At which biaxial strain in the (111) plane does the mean nearest-neighbour distance of CdTe (zinc blende) reach 2.7794 Å, within 0.0020 Å? WC calculations in GPAW 26.7.0 answer this. Runs are possible at -2, -1, 0, +1 and +2 %, and at no other setting.

We begin with 0 %. The result is 2.8023 Å.
We know that stretching a crystal usually moves its atoms apart. With the current value too high, this points to −1 %, which yields 2.7900 Å.
The linear estimate from the last two runs points to about −1.9 %. We run at −2 %, the closest available setting, and obtain 2.7787 Å.
That is close enough to the target 2.7794 Å, and the search ends. It takes three runs in total.

The following table collects the runs in the sequence in which they are carried out.

| strain (%) | mean nearest-neighbour distance (Å) |
|---|---|
| 0 | 2.8023 |
| −1 | 2.7900 |
| −2 | 2.7787 |